# Finding the biaxial strain in the (11-20) plane that gives In3Ni2 (P-3m1) a set minimum optical phonon frequency

The task was to find the biaxial strain in the (11-20) plane that brought the minimum optical phonon frequency of In3Ni2 (P-3m1) to 100.20 cm⁻¹, within 0.50 cm⁻¹. Calculations were done with PET-OMAD-S in UPET. The search was limited to the settings for which runs were possible, namely -1, 0, +1 and +2 %.

The first run, at 0 %, gave 108.51 cm⁻¹. As the value was too high and the direction unclear, we made a second run at +1 %. The result was 105.39 cm⁻¹. A straight line through the last two runs reached the target at about +2.7 %. The nearest available setting was +2 %, which gave 99.97 cm⁻¹. This was within the tolerance, and the search ended after three runs.